Calculations with rev-vdW-DF2 in CP2K are used to find the shear strain between [110] and [001] at which the band gap of PbS (rock salt) equals 0.44 eV within 0.01 eV. Only the settings 0, +1.5, +3 and +4.5 % are available for calculation, and no values in between can be run.

The first run, at +4.5 %, gives 0.24 eV. Since the first run already used an end setting and fell short, the remaining candidates all lie on one side of it. Of these, +1.5 % was tried next and gave 0.43 eV. That result is within the tolerance, and the search stops after two runs.